We require the pressure that brings the volume per atom of BiSbO4 (Cmmm) to 14.08 Å³ (tolerance 0.07 Å³). Runs were made with SevenNet at the SevenNet-l3i5+D3(BJ) level. Calculations can only be run at the following settings: 0, 4, 8 and 12 GPa.

The first run, at 0 GPa, gives 14.31 Å³.

It is known that pressure lowers the volume per atom. As the present value is too high, the next run uses 4 GPa, which returns 13.95 Å³. No available setting is acceptable. The results for 0 GPa and 4 GPa, adjacent in the range, lie either side of the target of 14.08 Å³ but both outside tolerance. 4 GPa gives the nearer value, 13.95 Å³, and linear interpolation suggests about 2.6 GPa.